The question is which of 10 crystals of space group P-6m2 has a density of 12.28 g/cm³, within 0.30 g/cm³. The density is calculated for one candidate at a time with PET-OMat-S in UPET.

Already available for all candidates is the mean atomic mass, as listed below.

| candidate | mean atomic mass (u) |
|---|---|
| TiIr6SiGe5 | 122.5 |
| Ti6SeS5 | 43.9 |
| Co2PBr | 57.2 |
| CdCu2Sn | 89.6 |
| Zr2TaNbN4 | 64.0 |
| CaLiAs | 40.6 |
| TaW2Mo2C5 | 80.1 |
| Zn4Se3S | 66.3 |
| InNi9Sn2 | 73.4 |
| TaNbGa2N4 | 58.7 |

The candidates were chosen with the help of a trend seen in earlier results for crystals of space group P-6m2: where the mean atomic mass is higher, the density is mostly higher as well. The search is started with CaLiAs. Its density is found to be 3.11 g/cm³. The result is below the target. TiIr6SiGe5, whose mean atomic mass is higher (122.5 u), is calculated next, and 12.79 g/cm³ is obtained. With the result above the target, TaW2Mo2C5 is calculated next, as its mean atomic mass of 80.1 u is lower. This yields 12.43 g/cm³. This crystal matches the target of 12.28 g/cm³ within the tolerance and is taken as the result of the search.